This section asks which thickness of a film with (010) faces gives W2MoSi6 (Fmmm) a density of states near the Fermi level of 0.23 states/eV per atom, within 0.03 states/eV per atom, and answers it with r2SCAN calculations in the unnamed plane-wave code. Before these calculations, the structures were relaxed with PBE. Calculations can be done at 3.9, 7.9, 11.8 and 15.7 Å and at no other setting.

The first run, at 3.9 Å, gives 1.04 states/eV per atom. A value that is too high at the outermost setting leaves a single direction open. The search therefore continues with 7.9 Å and obtains 0.47 states/eV per atom.

Moving in the same direction, since the last step did not go far enough, the next run at 11.8 Å yields 0.33 states/eV per atom. The last change went the right way without reaching the target. Continuing to 15.7 Å gives 0.25 states/eV per atom. With this value the target of 0.23 states/eV per atom is met, and no further run is needed.